Goal: among 12 crystals of two elements, one with a minimum direct gap of 5.8 eV, within 0.2 eV. Candidates run one by one with PBE+D3 in Quantum ESPRESSO. All structures had been relaxed with PBE before these calculations. The candidates, with mean atomic mass as already known:

| candidate | mean atomic mass (u) |
|---|---|
| SiC (wurtzite) | 20 |
| K2Se (antifluorite) | 52 |
| ZnO (P4_2/mnm) | 41 |
| CdS (zinc blende) | 72 |
| SiO2 (P3_221) | 20 |
| ZnO (wurtzite) | 41 |
| Al2O3 (R-3) | 20 |
| SiO2 (I4_1/amd) | 20 |
| Lu2O3 (P-3m1) | 80 |
| Si3N4 (P6_3/m) | 20 |
| CdS (wurtzite) | 72 |
| CdS (R3m) | 72 |

Earlier results for crystals of two elements show that those with a higher mean atomic mass mostly have a smaller minimum direct gap. This guides the choice.

1. Run 1 is K2Se, with minimum direct gap at 2.2 eV.
2. The result is too low, so SiO2 (P3_221) follows, its mean atomic mass lower at 20 u. Result 5.9 eV.

This crystal meets the target of 5.8 eV within tolerance. Search ends.